### Selection of a crystal from crystals that contain zinc for a set Debye temperature

To identify which of 16 crystals that contain zinc had a Debye temperature of 236 K within 20 K, the candidates were calculated individually with SevenNet-l3i5 in SevenNet 0.13.0. Previously calculated values of the mean nearest-neighbour distance for the candidates were as follows.

```
candidate       structure  mean nearest-neighbour distance (Å)
Zn3TeSeS             P3m1                                2.466
ZnAl4SnO8            C2/m                                1.907
ZnCd2Hg3Te3Se3         Cm                                2.701
Zn7SeS6               R3m                                2.365
ZnCd5Te3Se3            Cm                                2.697
Sc2ZnO4            spinel                                2.069
Mg3ZnSe4           P4/mmm                                2.716
ZnCd2Te3            I-4m2                                2.783
ZnO                P6_3mc                                2.004
MgZn3Se4            Pm-3m                                2.706
Ba3Mg2ZnB3O9F3         R3                                1.768
ZnTe             wurtzite                                2.680
ZnSiO3                 Cm                                1.755
Zn4Te2SeS            Amm2                                2.495
HfZn2SnO6              R3                                2.022
Sc3Zn2GaO8             Cm                                1.999
```

Earlier work on crystals that contain zinc had shown a general tendency for a larger mean nearest-neighbour distance to accompany a lower Debye temperature, and the search followed this tendency.

1. Starting with ZnCd2Hg3Te3Se3, the calculation gave 142 K.
2. To raise the result, a candidate with a smaller mean nearest-neighbour distance was selected, namely Zn3TeSeS (2.466 Å). It gave 222 K.

This result identified the crystal that had been sought, after two runs.